This section looks at the density of P (R-3m). We look for the biaxial strain in the (0001) plane where it equals 3.231 g/cm³, within 0.004 g/cm³. All runs use rev-vdW-DF2 in Quantum ESPRESSO. Only the following settings are possible for the runs: -3, -2, -1 and 0 %.

The first result, at −1 %, is 3.200 g/cm³. The result was too low, so the setting had to change. From physics, stretching a crystal usually lowers its density. This points to −3 %, which gave 3.262 g/cm³. From the last two runs, a straight line puts the target near −2.0 %. We use −2 %, which is nearest. This gives 3.229 g/cm³. This result is within the tolerance. The search took three runs in total.